We seek the shear strain ε_xy at which C (diamond) has a shortest interatomic distance of 1.525 Å, within 0.001 Å. The answer comes from r2SCAN calculations in the unnamed code. We can compute results at 0, +0.29, +0.57, +0.86, +1.14, +1.43, +1.71 and +2 %, and at no other setting.

The first run, at 0 %, gives 1.542 Å.
The search started from an extreme setting. That run gave a value that was too high. All remaining settings therefore lie on one side. The next choice was +0.57 %, which gave 1.536 Å.
A straight line through the last two runs reaches the target at about +1.62 %. The nearest available setting is +1.71 %. It gives 1.525 Å.
This is within the tolerance, and the search ends.